The biaxial strain in the (0001) plane at which the mean nearest-neighbour distance of ZrHf2Nb3N6 (P3m1) reaches 2.2353 Å, within 0.0006 Å, was sought by calculations at the MACE-MPA-0 level with MACE. Calculations can be performed only at the following settings: -1, 0, +1 and +2 %.

The first run, at -1 %, gave 2.2233 Å. So far the result is too low. It is known that stretching a crystal usually moves its atoms apart. Accordingly, +1 % is chosen as the next setting, and 2.2302 Å is obtained. Drawing a straight line through the last two points yields about +2.5 % for the target. The next run was therefore performed at +2 %, giving 2.2352 Å. The target of 2.2353 Å is thus met within the tolerance, and the search is ended after three runs.

A record of the runs, in the order in which they were made, is given below.

| strain (%) | mean nearest-neighbour distance (Å) |
|---|---|
| -1 | 2.2233 |
| 1 | 2.2302 |
| 2 | 2.2352 |